To find the strain along [001] under uniaxial stress that brings the mean nearest-neighbour distance of InAlSb2 (P-4m2) to 2.762 Å (tolerance 0.001 Å), we ran a series of PBE calculations in CP2K 2026.2. Within this study, runs can be made at 0, +0.8, +1.6 and +2.4 % and at no other setting.

Starting from 0 %, we obtain 2.759 Å. At this stage the result was too low. It is known that stretching a crystal usually moves its atoms apart, so +1.6 % was chosen next, giving 2.764 Å.

From a straight line through the two most recent points, the target lies at roughly +0.96 %. At +0.8 %, the closest setting available, we obtain 2.761 Å. The result agrees with the target of 2.762 Å within the tolerance, so the search stopped here.